Among 12 crystals of space group Pm-3m that contain carbon, one with an elastic constant C44 of 190.1 GPa, within 5.0 GPa, is sought. Calculations use PBEsol in VASP 6.6.1, for one candidate at a time.

The table below gives the formation energy of every candidate. These values come from earlier calculations.

| candidate | formation energy (eV/atom) |
|---|---|
| In4C3N | 1.1322 |
| CdNi3C | -0.0363 |
| Sc3GaC | -0.7078 |
| Mn3InC | -0.0473 |
| Hf3NbC4 | -0.9437 |
| Ta3InC | -0.0444 |
| Sc3TlC | -0.6939 |
| ZrHf3C4 | -1.0056 |
| Ti3CdC | -0.5095 |
| Hf3TaC4 | -0.9653 |
| Nb4C3N | -0.7848 |
| Ti4C3N | -1.2117 |

For crystals of space group Pm-3m that contain carbon, a higher formation energy mostly goes with a lower elastic constant C44. The search uses this trend to pick candidates.

1. The first candidate is Ta3InC. Its elastic constant C44 comes out at 10.9 GPa.
2. The result is too low. We turn to a lower formation energy and choose Ti4C3N (-1.2117 eV/atom). It yields 194.1 GPa.

This is the crystal that was sought.